The question addressed here is which of 10 crystals that contain silicon reaches an estimated Vickers hardness of 6.9 GPa, allowing a deviation of 0.1 GPa. Candidates were calculated singly with LDA in GPAW.

The following table lists the formation energy of each candidate, taken from earlier calculations.

```json
[
  {"candidate": "Si2Ge3Sn (I-4m2)", "formation energy (eV/atom)": 0.06},
  {"candidate": "Si5Sn (P3m1)", "formation energy (eV/atom)": 0.10},
  {"candidate": "SiGe2 (Pmn2_1)", "formation energy (eV/atom)": 0.02},
  {"candidate": "Si7Sn (P-43m)", "formation energy (eV/atom)": 0.07},
  {"candidate": "Si7Ge (P-43m)", "formation energy (eV/atom)": 0.01},
  {"candidate": "SiC (zinc blende)", "formation energy (eV/atom)": -0.26},
  {"candidate": "SiGeSn2 (Pmm2)", "formation energy (eV/atom)": 0.10},
  {"candidate": "SiSn (wurtzite)", "formation energy (eV/atom)": 0.15},
  {"candidate": "SiGe (zinc blende)", "formation energy (eV/atom)": 0.02},
  {"candidate": "SiGe3 (P-4m2)", "formation energy (eV/atom)": 0.01}
]
```

The selection is guided by earlier results for crystals that contain silicon: in these, a higher formation energy mostly goes with a lower estimated Vickers hardness.

The search begins with SiGe3, which gives 8.3 GPa. As the result exceeds the target, the search moves to a higher formation energy. The next candidate, SiGe2 (0.02 eV/atom), yields 8.5 GPa. With SiGe2, the result departed from the target despite the rule of thumb. Other factors besides the formation energy evidently play a part, and the search goes on. To lower the result, a candidate with a higher formation energy is needed. Si2Ge3Sn, at 0.06 eV/atom, gives 7.3 GPa. Linear estimate from the last two points: target at a formation energy of about 0.07 eV/atom. Closest remaining candidate: Si7Sn, at 0.07 eV/atom. Result: 8.3 GPa. The result for Si7Sn does not follow the expected trend and moves away from the target. The formation energy is therefore only a partial guide, and further candidates are considered. The next candidate is Si5Sn, selected for its higher formation energy of 0.10 eV/atom, since the previous value was too high. Its result is 6.9 GPa. This is the crystal that was looked for, and the search concludes after five runs.